Here is how I searched 9 crystals of space group P-6m2 that contain bromine for a band gap of 3.8 eV, within 0.2 eV. The runs used PBE in GPAW 26.7.0, one candidate at a time. The table lists the formation energy of every candidate. These values come from earlier calculations.

```
candidate     formation energy (eV/atom)
Ti2BrN                             −0.79
KZrPBr2                            −1.26
Cs3HBr2                            −1.26
KHfPBr2                            −1.22
Ti4P2IBr                           −0.75
Cs3Br2Cl                           −1.90
Na4BrN                             −0.14
Ti2PBr                             −0.86
Cs2Cd2Br3Cl3                       −1.46
```

Among crystals of space group P-6m2 that contain bromine, a higher formation energy mostly goes with a smaller band gap. That guides the choice here.

1. The first run was for Cs3HBr2. It gave a band gap of 2.7 eV.
2. That is too low, so I picked a crystal with a lower formation energy: Cs2Cd2Br3Cl3, at −1.46 eV/atom. It gave 3.1 eV.
3. A straight line through the last two results puts the target at a formation energy of about −1.81 eV/atom. Of those left, Cs3Br2Cl comes nearest, at −1.90 eV/atom. It gave 4.3 eV.

I stopped the search after three runs. We were aiming at 3.8 eV, and the crystal did not turn up. From the results and the search rule, its formation energy should be between −1.90 eV/atom and −1.46 eV/atom. There is no untried candidate in that range. The nearest result was for Cs3Br2Cl, at 4.3 eV.